The question is at which biaxial strain in the (001) plane the volume per atom of Hf2TiNiSi8 (Pm) reaches 15.196 Å³, within 0.040 Å³. Calculations with PBEsol in VASP are used to answer it. Runs can be carried out at 0, +1.5, +3 and +4.5 %, and at no other setting.

The first setting tried is 0 %. It gives 14.881 Å³. The value so far is too low. It is known that stretching a crystal usually gives it more volume. The next run therefore uses +3 %, which gives 15.314 Å³. Fitting a straight line through the last two runs suggests about +2.2 %. At +1.5 %, the nearest available setting, the value is 15.114 Å³. The search ends without a setting inside the tolerance. The target of 15.196 Å³ falls between the results for the adjacent settings +1.5 % and +3 %. The better of these is +1.5 %, which gives 15.114 Å³. Interpolating linearly between them gives roughly +2.1 %.